In this example we search 10 crystals of three elements for one with a band gap of 0.8 eV, within 0.1 eV. Each candidate's band gap is calculated in turn with vdW-DF2 in VASP. These calculations start from crystal structures that had been relaxed with another method, namely HSE06.

Before we start, here is the mean atomic mass of each candidate, which is known in advance.

```
candidate  structure  mean atomic mass (u)
AuSbTe          C2/c                148.78
AlAgO2          R-3m                 41.71
BaNiO2          Cmcm                 57.01
CaMoO4        I4_1/a                 33.34
SrNiO2          Cmcm                 44.58
NiPbO2          Cmcm                 74.47
GaAgO2          R-3m                 52.40
Sr2NF          Fd-3m                 52.06
Ga2GeTe        I-42d                 84.92
CaNiO2          Cmcm                 32.69
```

For crystals of three elements, earlier results suggest that the band gap is mostly smaller where the mean atomic mass is higher. This is our guide in choosing the next candidate.

Our first calculation is for NiPbO2, and it gives 0.4 eV. The result is below the target, so the next candidate should have a lower mean atomic mass. We choose GaAgO2, with 52.40 u, and get 0.8 eV. The result is near enough to 0.8 eV, and this crystal is the one we wanted.